### Finding the pressure that gives TaCr2WP4 (Amm2) a target lattice parameter a

At what pressure does TaCr2WP4 (Amm2) reach a lattice parameter a of 3.101 Å, within 0.003 Å? I worked it out with PBEsol calculations in VASP 6.6.1. The only settings I can do runs at are 0, 3, 6 and 9 GPa.

First I tried 0 GPa. That gives 3.138 Å. So far the value is too high. We know that pressure usually shortens the lattice parameters, so the next setting I tried was 3 GPa. It gave 3.120 Å. A linear estimate from the last two runs gives roughly 6.2 GPa, so the next run was at 6 GPa, the closest I can do, with 3.103 Å. That meets the target within the tolerance, after three runs.